Search over pressure for the minimum direct gap of GaInCu2S4 (I-42m)

At which pressure does GaInCu2S4 (I-42m) have a minimum direct gap of 0.353 eV, within 0.010 eV? To be answered by PBEsol calculations in GPAW. Runs are available only at 0, 1.5, 3, 4.5 and 6 GPa.

Run 1, at 6 GPa: 0.485 eV. Result of the first run is above the target. That run already sat at the limit of the range, so the search can only move one way. 3 GPa gives 0.375 eV. Still short of the target. Further on at 1.5 GPa gives 0.315 eV. Neither 1.5 GPa nor 3 GPa gives a value within tolerance, although the target of 0.353 eV lies between the two results and no setting exists between them. 3 GPa is nearer, at 0.375 eV. Interpolated setting for the target: about 2.4 GPa.

Run list, in order of execution:

```
pressure (GPa)	minimum direct gap (eV)
6	0.485
3	0.375
1.5	0.315
```